Using r2SCAN-L in VASP 6.6.1, we determined the strain along [001] under uniaxial stress required for the uniaxial stress of Sn (I4_1/amd) to equal 0.261 GPa within 0.050 GPa. Runs are available at -1, -0.5, +0.5 and +1 % and at no other settings.

The first calculation, at -0.5 %, gave -0.237 GPa. The next setting, +0.5 %, was selected on physical grounds: the value so far was too low, and more stretching needs more tensile stress. This run gave 0.248 GPa. The target is satisfied at +0.5 %, where the value is 0.248 GPa. This required two runs.